### Finding the biaxial strain in the (010) plane that gives Bi2Se3 (Pnma) a chosen density

I want to find the biaxial strain in the (010) plane at which Bi2Se3 (Pnma) has a density of 8.18 g/cm³, within 0.03 g/cm³. For this I use PBE+D3(BJ) in GPAW. The runs I have available cover -4.5, -3, -1.5 and 0 % and nothing in between.

Starting at −1.5 %, I find 8.10 g/cm³. The current result is too low. I use the fact that stretching a crystal usually lowers its density, so −3 % is the natural next step. It gives 8.24 g/cm³. I cannot reach 8.18 g/cm³ with the settings available. The neighbours −3 % and −1.5 % bracket it without either being within the tolerance. My best choice is −3 %, with 8.24 g/cm³, and a straight line between the two results suggests about −2.4 %.